The search concerned Ge5Te3Se2 (R-3m): at which pressure would its lattice parameter a be 4.1110 Å, within 0.0020 Å? It was carried out with r2SCAN in VASP. Only the settings 0, 0.5, 1, 1.5 and 2 GPa were open to calculation.

The first run, at 0 GPa, gave 4.1270 Å.

So far the result had been too high. It is known that pressure usually shortens the lattice parameters. The search therefore moved to 1 GPa, and this gave 4.1045 Å.

The last two runs, joined by a straight line, pointed to about 0.71 GPa. The next run was therefore made at 0.5 GPa, the nearest setting available, and gave 4.1159 Å.

Although the target of 4.1110 Å lay between the results of the adjacent settings 0.5 GPa and 1 GPa, neither result fell within the tolerance. 0.5 GPa came closest, giving 4.1159 Å. Interpolating linearly between the two results, the target would have been reached at about 0.71 GPa.